Target mean nearest-neighbour distance of Ti2PtMoSi4 (Pm) reached through the biaxial strain in the (001) plane

For Ti2PtMoSi4 (Pm), the biaxial strain in the (001) plane giving a mean nearest-neighbour distance of 2.458 Å (within 0.002 Å) is determined by a series of PET-OMAD-S runs in UPET 0.3.1. Calculations are available for 0, +1, +2 and +3 % only.

Starting at 0 %, a value of 2.445 Å is obtained. It is known that stretching a crystal usually moves its atoms apart. As the current value is too low, +1 % is run next and gives 2.457 Å. This is within the tolerance, and the search is ended.